### Dependence of the volume per atom of Ba2ZrSnO6 (Fm-3m) on the pressure and choice of a working point

The aim of this experiment is to find the pressure at which Ba2ZrSnO6 (Fm-3m) has a volume per atom of 14.21 Å³, with a tolerance of 0.02 Å³. The runs use r2SCAN in the unnamed code. The possible settings for a run are limited to 0, 1.5, 3 and 4.5 GPa, so the answer has to be found among these values.

Run 1 is made at 1.5 GPa. It gives 14.33 Å³.

Because pressure lowers the volume per atom, a result that is too high tells us which side to search next. The protocol takes 4.5 GPa and obtains 14.08 Å³.

From the last two results a linear estimate of 2.9 GPa follows. The nearest available setting to this is 3 GPa, which gives 14.20 Å³.

This value satisfies the tolerance, so the protocol stops at this point.